Identification of a crystal with the required minimum direct gap among crystals of three elements

From 10 crystals of three elements, a crystal with a minimum direct gap of 3.602 eV, within 0.100 eV, is to be found. Candidates are calculated singly with AM05 in Quantum ESPRESSO 7.5. The crystal structures were relaxed with PBEsol before these calculations. The candidates are listed with their known mean atomic mass.

```
candidate         mean atomic mass (u)
HfSnO4 (P-4m2)                   60.20
ScInN2 (Pm)                      46.95
Cd5Se4S (R3m)                    91.00
MgCd4Te5 (R3m)                  111.19
Zn2HgTe3 (I-4m2)                119.02
Zn2CdTe3 (I-4m2)                104.33
MgZn2O3 (I-4m2)                  33.84
ZrHfO4 (P-4m2)                   55.62
Mg5ZnO6 (C2/m)                   23.57
Ta3VO10 (Pm)                     53.84
```

Earlier results for crystals of three elements show that those with a higher mean atomic mass mostly have a smaller minimum direct gap. This is used to guide the choice of candidates. The first candidate is Cd5Se4S, with a minimum direct gap of 0.545 eV. Too low. A lower mean atomic mass is chosen next, that of Mg5ZnO6 (23.57 u), which yields 3.623 eV. The search among the crystals ends here, since this one fulfils the condition.